Determination of the strain along [010] under uniaxial stress at which BaSb2 (P2_1/m) attains a specified uniaxial stress

The uniaxial stress of BaSb2 (P2_1/m) is to be brought to -1.3 GPa, within 0.1 GPa, by adjusting the strain along [010] under uniaxial stress. Each run is a PBE calculation in VASP. Only the settings -3, -1.5, +1.5 and +3 % may be used for the runs.

The initial run is made at +3 % and gives 1.4 GPa. Given that more stretching needs more tensile stress, a value that is too high points towards +1.5 %. The run at that setting gives 0.7 GPa.

From the last two runs, a linear estimate puts the target at about -2.8 %. At -3 %, the nearest setting to this, the result is -1.4 GPa. That result lies within the tolerance, and the search is complete.